The task is to find the biaxial strain in the (0001) plane that gives GaInCu2O4 (P-3m1) a strain normal to the plane of 1.26 %, to within 0.10 %. The runs use MACE-MPA-0+D3(BJ) in MACE 0.3.16. Calculations are available only at the following settings: -2.4, -1.2, +1.2 and +2.4 %.

A first calculation at +1.2 % yields -0.62 %. The value so far is too low. Since a crystal that is stretched in a plane usually gets thinner across it, the next run moves to -2.4 %, which gives 1.26 %. Here the result meets the tolerance, and the search ends.